# Band gap of MgGa4CdO8 (F-43m) as a function of share of Ga replaced by Al

This section finds the share of Ga replaced by Al giving MgGa4CdO8 (F-43m) a band gap of 3.07 eV, within 0.05 eV, using r2SCAN+D3(BJ) calculations in GPAW. The calculations use structures previously relaxed with PBEsol. Calculations are available only at 0, 25, 50, 75 and 100 %.

At 75 %, the first calculation yields 3.82 eV. Too high. To find the direction, the next run is made at 25 %, giving 3.18 eV. The value moved toward the target but did not reach it, so 0 % is tried next. It gives 2.92 eV. No setting reaches the target. 0 % and 25 % are neighbouring settings whose results bracket 3.07 eV, but neither lies within the tolerance. The closest is 25 %, with 3.18 eV. Linear interpolation between the two results reaches 3.07 eV at about 14 %.